## Search over strain along [001] under uniaxial stress for the band gap of WMoO6 (Cmm2)

Which strain along [001] under uniaxial stress brings the band gap of WMoO6 (Cmm2) to 3.18 eV, within 0.03 eV? HSE06@PBE calculations in GPAW 26.7.0 are made at several settings to find out. Structures used here come from an earlier relaxation with r2SCAN. Runs are available only at -3, -1.5, 0, +1.5 and +3 %.

The run at 0 % comes first and gives 2.76 eV.

The value is below the target. To find the direction, a second run is made at -3 %, giving 3.17 eV. This is within the tolerance. The search ends after two runs.